Search over pressure for the density of GaCu2Ir (Heusler)

This search looks for the pressure at which the density of GaCu2Ir (Heusler) comes to 13.126 g/cm³, to within 0.050 g/cm³. PBEsol calculations, run in GPAW 26.7.0. The grid of settings is fixed at 0, 5, 10, 15 and 20 GPa, so every run has to use one of these.

Starting at 0 GPa: 12.565 g/cm³. As pressure raises the density, a value that is too low calls for a step toward 10 GPa. That run gives 13.136 g/cm³. The target is met within tolerance after two runs. No further runs. Interpolated setting for exactly 13.126 g/cm³: about 9.82 GPa.